At which pressure does the mean nearest-neighbour distance of Hf3TiO8 (P2/m) reach 2.0296 Å, within 0.0008 Å? This was determined by PBE calculations in CP2K. Only the following settings can be computed: 0, 1.5, 3 and 6 GPa.

Starting at 0 GPa, the calculation returns 2.0381 Å.

The result up to this point is too high. Given that pressure usually brings the atoms closer together, the setting 3 GPa is taken next, and it gives 2.0296 Å.

The value 2.0296 Å obtained at 3 GPa satisfies the target, so no further runs are required.